## Crystals that contain niobium screened for a wanted formation energy

The aim was to find, among 15 crystals that contain niobium, a crystal with a formation energy of -0.70 eV/atom within 0.10 eV/atom. Calculations used PBEsol in the unnamed code, one candidate after another.

Below, the candidates are listed with their known mean atomic mass.

```
candidate,mean atomic mass (u)
Nb3PtSi4 (Pm),73.3
NbVO4 (P2_1/c),34.6
ZrNbSn2O6 (R3m),51.8
BaSrZrNbO6 (Pmmm),50.5
NbVC (I-4m2),52.0
HfTi2NbN4 (P4/mmm),52.9
NbWC2 (Pmm2),75.2
NbW7 (Cmmm),172.5
NbVB (P3m1),51.6
NbMnTlCo (F-43m),102.8
Ta3NbO10 (P1),56.8
TaNb2C3 (P-3m1),67.1
NbVC2 (P4/mmm),42.0
NbVRu2O8 (Immm),39.5
Ta2Nb2VN5 (P-6m2),66.9
```

Among crystals that contain niobium, a higher mean atomic mass mostly goes with a higher formation energy, according to earlier results. This trend guided the search.

1. Ta3NbO10 was calculated first. It gives -2.84 eV/atom.
2. To raise the result, we chose NbMnTlCo, whose mean atomic mass is higher (102.8 u). This gives 0.29 eV/atom.
3. The linear estimate for the mean atomic mass is 88.3 u. Among those left, NbWC2 is closest, at 75.2 u. Its value is -0.21 eV/atom.
4. To lower the result, we chose Ta2Nb2VN5, whose mean atomic mass is lower (66.9 u). This gives -1.31 eV/atom.
5. A linear estimate places the target near a mean atomic mass of 71.5 u. The closest remaining candidate is Nb3PtSi4, with 73.3 u, which gives -0.50 eV/atom.
6. The value is too high. The next candidate, TaNb2C3, has a lower mean atomic mass of 67.1 u and gives -0.65 eV/atom.

This crystal meets the target of -0.70 eV/atom, and the search ends.